Which of 8 crystals that contain aluminium has a band gap of 0.859 eV, within a tolerance of 0.100 eV? To answer this, the band gap is computed for each candidate in turn with r2SCAN+rVV10 in the unnamed plane-wave code. The calculations rest on crystal structures obtained beforehand by relaxation with rVV10.

The mean atomic mass of each candidate is already known and is listed in the following table.

```
candidate	structure	mean atomic mass (u)
AlBAs2	Amm2	47
AlB2N3	Amm2	15
ZnAl2P2I2	R3m	62
AlB3N4	Imm2	14
AlBN2	Amm2	16
AlBP2	Amm2	25
AlCl3	R-3	33
AlBSb2	Amm2	70
```

Among crystals that contain aluminium, previous calculations indicate that a higher mean atomic mass generally accompanies a smaller band gap. The search is directed accordingly. The first candidate is AlB3N4, and its band gap comes out at 3.479 eV. Since the value exceeds the target, the search turns to a crystal with a higher mean atomic mass, namely AlBAs2 (47 u). The result is 0.803 eV. Accordingly, this is the crystal sought, and no further candidates need to be examined.